We ask what share of Ni replaced by Li brings the lattice parameter a of MgInNi2 (I4/mmm) to 4.486 Å, allowing a deviation of 0.007 Å. The answer is sought through calculations with SevenNet-l3i5 in SevenNet. The calculations, however, can be carried out only at the settings 0, 25, 50, 75 and 100 %, and the answer must therefore be sought among these values.

The first run, at 100 %, gives 4.746 Å. The search began at an end of the available settings, where the result proved too high. With every remaining option on the opposite side, the natural next step was 75 %, and it produced 4.502 Å. The direction was right but the step too small, so the next run is made further on, at 50 %, and gives 4.484 Å. With 4.484 Å at 50 %, the target of 4.486 Å is met, and the search ends after three runs.